This record addresses the following question: at which biaxial strain in the (110) plane does the band gap of RbAlO2 (Fd-3m) reach 4.64 eV, within 0.02 eV? The answer is determined by calculations with HSE06@PBE in GPAW. The crystal structures were relaxed beforehand with PBE. Results exist for the settings -1.5, 0, +1.5 and +3 % only. Intermediate settings were not computed.

Starting at +1.5 %, the value obtained is 4.82 eV.
The result lies above the target. To establish the direction, a second calculation is performed at 0 %, which yields 4.97 eV.
A linear estimate from the last two results places the target near +3.3 %. The closest setting, +3 %, gives 4.64 eV.
This value lies within the tolerance of the target, and the search stops after three runs.